Using PBE in Quantum ESPRESSO 7.5, we look through 15 films that contain bromine one by one for an electron affinity of 1.5 eV, within 0.1 eV. The mean nearest-neighbour distance of each candidate is already known from earlier calculations and is listed below.

```
candidate	crystal structure	film	mean nearest-neighbour distance (Å)
Na5Br4Cl(100)	I4/mmm	8.4 Å	2.86
WSBr(001)	F-43m	15.1 Å	2.49
CsCdBr3(10-10)	P6_3/mmc	20.5 Å	3.02
Ti2PBr(11-20)	P-6m2	5.0 Å	2.46
Cs2BrCl(010)	C2/m	7.7 Å	3.52
Si4Br(111)	–	13 Å, H-capped, Br at the surface	2.32
ZnHgBiBr(11-20)	P3m1	4.7 Å	2.67
CsPbBr3(100)	I4/mcm	16.6 Å	3.09
Rb2BrCl(110)	P4/mmm	14.5 Å	3.47
ZnCdBrN(11-20)	R3m	3.5 Å	2.18
CuTe2Br(010)	P2_1/c	12.0 Å	2.51
SrCaBr4(11-20)	R-3m	10.4 Å	2.98
Hg2PBr(11-20)	R3m	4.3 Å	2.48
KScBr4(010)	Cmmm	10.6 Å	2.77
PbSbBrO2(100)	I4mm	5.9 Å	2.37
```

Earlier results for films that contain bromine show that those with a larger mean nearest-neighbour distance mostly have a smaller electron affinity, which guides the choice.

1. The search begins with Na5Br4Cl(100), giving 2.4 eV.
2. Since the value is too high, a crystal with a larger mean nearest-neighbour distance comes next. That is CsPbBr3(100), at 3.09 Å, and it yields 3.6 eV.
3. The result for CsPbBr3(100) has moved away from the target, against the rule of thumb, so the mean nearest-neighbour distance is clearly not all that counts. The search continues. Since the value is too high, a crystal with a larger mean nearest-neighbour distance comes next. That is Cs2BrCl(010), at 3.52 Å, and it yields 1.5 eV.

This is the crystal in question, found after three runs.